This section seeks, among 13 crystals that contain selenium, one whose minimum direct gap is 1.105 eV within 0.100 eV. Each candidate is calculated in turn with r2SCAN in VASP. Relaxed structures were taken from a prior step with PBEsol. The following table gives the known mean atomic mass of every candidate.

| candidate | structure | mean atomic mass (u) |
|---|---|---|
| Cd2SeSO6 | Pm | 43.18 |
| CdSe | zinc blende | 95.69 |
| GaCuSeS | Cc | 61.08 |
| CsYCdSe3 | Cmcm | 95.19 |
| Cd3HgSe4 | Cm | 106.71 |
| TaCu3Te3Se | R3m | 104.17 |
| Bi2Sb2Te5Se | Cm | 137.85 |
| MgCd2Se2S | Cmc2_1 | 73.19 |
| Sr2TeSeO6 | Pm | 47.78 |
| LaScSe3 | P3m1 | 84.16 |
| Pb4SeS3 | Pm-3m | 125.49 |
| Mg2HgSe2S | I-4m2 | 73.20 |
| Ti2SeN2 | Cmc2_1 | 40.54 |

The choice of the next candidate draws on earlier results for crystals that contain selenium: there, a higher mean atomic mass mostly accompanies a smaller minimum direct gap.

The first candidate is CsYCdSe3, with a minimum direct gap of 2.729 eV.

Next comes Bi2Sb2Te5Se, chosen for its higher mean atomic mass of 137.85 u because the last result was too high, and it yields 0.271 eV.

The last two results, joined by a straight line, point to a mean atomic mass of about 123.38 u. With 125.49 u, Pb4SeS3 comes closest of the remaining candidates. Its result is 0.467 eV.

Too low a result points to a lower mean atomic mass, and Cd3HgSe4, at 106.71 u, is calculated next, yielding 0.622 eV.

Since the value is too low, a crystal with a lower mean atomic mass is chosen next. This is CdSe, with 95.69 u, and it gives 1.096 eV.

Here the tolerance is met, and this crystal is the one that was looked for.